Task: find the biaxial strain in the (010) plane at which the mean nearest-neighbour distance of WMoN2 (Pmm2) reaches 2.177 Å, within 0.001 Å. Each trial is a PBE calculation in CP2K 2026.2. Runs can only be set up at the following settings: -1, -0.5, 0, +0.5 and +1 %.

We start at 0 % and obtain 2.171 Å. So far the result is too low, and it is known that stretching a crystal usually moves its atoms apart. The search therefore continues with +0.5 % and obtains 2.174 Å. A straight line through the last two runs reaches the target at about +1.00 %. The nearest available setting is +1 %, which gives 2.177 Å. That is close enough to 2.177 Å to lie within the tolerance, so the search stops after three runs.